The lattice parameter a of crystals of space group Pm-3 and the search for a wanted value

This section follows a search among 11 crystals of space group Pm-3 for a lattice parameter a of 5.3233 Å, within 0.0200 Å, in which the candidates are calculated one at a time with SevenNet-l3i5 in SevenNet 0.13.0.

The table below lists the mean atomic mass, already known, for each of the candidates.

```
candidate	mean atomic mass (u)
Ta6AlSi	142.6
Ta6SnSb	165.8
V6NiSn	60.4
CoAgMo6	92.8
V6AlAs	50.9
V6FePd	58.5
Nb6InSn	98.9
AlInMo6	89.7
V6FePt	69.6
Nb6AlSn	87.9
V6FeNi	52.5
```

Among crystals of space group Pm-3, a higher mean atomic mass has mostly gone together with a larger lattice parameter a in earlier results. The search makes use of this tendency.

The first candidate is V6AlAs, whose lattice parameter a comes out as 4.7850 Å. Since the result falls short of the target, we turn to a higher mean atomic mass and take Ta6AlSi, with 142.6 u, which gives 5.1591 Å. Being too low, this points towards a higher mean atomic mass. The candidate Ta6SnSb, with a mean atomic mass of 165.8 u, gives 5.3155 Å. This is the crystal that was sought, and the search ends here.